# Matching a target volume per atom among crystals that contain cadmium

The aim is to find, among 10 crystals that contain cadmium, one with a volume per atom of 24.3 Å³, to within 0.7 Å³. Candidates are calculated one after another with PET-OMAD-S, using UPET. The table below gives the known mean atomic mass of each candidate.

```
candidate     structure  mean atomic mass (u)
K4CdP2             R-3m                  47.2
CdSiN2             R-3m                  42.1
CdCu2SnS4         I-42m                  60.8
Cd8Te6SeS          Pmm2                 111.0
Mg2Cd3Ag3         P-6m2                  88.7
CdAgPO4            Cmcm                  45.0
MgZnCd2O4            Cm                  47.3
TlCd2AgSe4        I-42m                 106.6
Cd2Ag4GeSnS8         Pm                  69.0
CdGeSbP             R3m                  84.4
```

Among crystals that contain cadmium, a higher mean atomic mass has mostly gone with a larger volume per atom in earlier results. The search uses this to pick candidates.

The first candidate is MgZnCd2O4, with a volume per atom of 13.9 Å³. The value falls short, so the next choice is CdGeSbP, with a higher mean atomic mass of 84.4 u. It comes out at 26.6 Å³. Since the value lies above the target, we take Cd2Ag4GeSnS8, whose mean atomic mass is lower at 69.0 u. Its result is 23.0 Å³. After three runs, the search ends without a match. The results so far, together with the rule that guided the search, place the wanted mean atomic mass between 69.0 u and 84.4 u, but none of the untried candidates falls in that range. The closest result was that of Cd2Ag4GeSnS8, at 23.0 Å³.